# Matching a wanted formation energy among crystals with the spinel structure that contain sulfur

We look for a crystal among 8 crystals with the spinel structure that contain sulfur with a formation energy of -0.3572 eV/atom, to within 0.0400 eV/atom. Each run covers one candidate, with PBEsol in CP2K.

For guidance, the table gives the mean atomic mass of every candidate, already known.

```
candidate	mean atomic mass (u)
CaTi2S4	38
Cr2HgS4	62
LiTi2S4	33
Fe2HgS4	63
Al2HgS4	55
V2HgS4	62
FeNi2S4	43
In2HgS4	80
```

For crystals with the spinel structure that contain sulfur, earlier results link a higher mean atomic mass mostly to a higher formation energy. The next candidate is chosen accordingly. The first calculation, for FeNi2S4, gives -0.5554 eV/atom. Since the value is too low, we pick Al2HgS4, whose mean atomic mass is higher at 55 u. The result is -0.9184 eV/atom. Al2HgS4 breaks the rule of thumb, moving the result away from the target. So mean atomic mass is not all that counts, and the search goes on. Since the value is too low, we pick Fe2HgS4, whose mean atomic mass is higher at 63 u. The result is -0.3692 eV/atom. This is the crystal that was looked for, and the search ends.